## A screen of crystals that contain magnesium for a chosen band gap

The task was to find a crystal with a band gap of 0.405 eV, within 0.100 eV, among 15 crystals that contain magnesium. Calculations used BEEF-vdW in VASP, one crystal after another.

Earlier work had computed the mean nearest-neighbour distance for all candidates. The values follow.

| candidate | mean nearest-neighbour distance (Å) |
|---|---|
| Mg2NbAlO6 (Fm-3m) | 2.03 |
| MgCdSi2P4 (I-4) | 2.34 |
| MgZnSi (half-Heusler) | 2.65 |
| MgCd5S6 (Cm) | 2.53 |
| MgSnPbTe3 (P3m1) | 3.15 |
| Mg2Si (antifluorite) | 2.75 |
| Mg7Zn (P-6m2) | 3.11 |
| Mg2ZnC3N6 (C2/m) | 1.48 |
| Mg3ZnSi2 (Pn-3m) | 2.71 |
| Mg2Al2Te2S3 (P-3m1) | 2.45 |
| Mg2C3 (Pnnm) | 1.68 |
| MgCuAgSiSe4 (I-4) | 2.43 |
| MgSn3C4N8 (R-3m) | 1.54 |
| Mg2C (antifluorite) | 2.37 |
| MgAg2SiSe4 (I-42m) | 2.46 |

Among crystals that contain magnesium, a larger mean nearest-neighbour distance had mostly gone with a smaller band gap in earlier results. We used this to choose.

1. First came MgCdSi2P4. Its band gap was 1.709 eV.
2. Too high. The next candidate needed a larger mean nearest-neighbour distance. Mg7Zn had 3.11 Å and gave 0.000 eV.
3. Fitting a straight line to the last two results gave a mean nearest-neighbour distance of about 2.93 Å. The next run was on Mg2Si, with 2.75 Å. The value was 0.376 eV.

The crystal matched the target. We stopped here.